**Maximum atomic spin moment of FeCo2 (R3m) as a function of biaxial strain in the (10-10) plane**

PBEsol calculations in VASP locate the biaxial strain in the (10-10) plane that gives FeCo2 (R3m) a maximum atomic spin moment of 2.782 μB, within 0.007 μB. The setup permits calculations at -3, -1.5, 0, +1.5 and +3 % and at no other settings.

Starting at 0 %, the result is 2.704 μB.

With the value too low and only one run done, we test +3 % to find the direction. It returns 2.778 μB. That meets the target of 2.782 μB within the tolerance, and the search stops.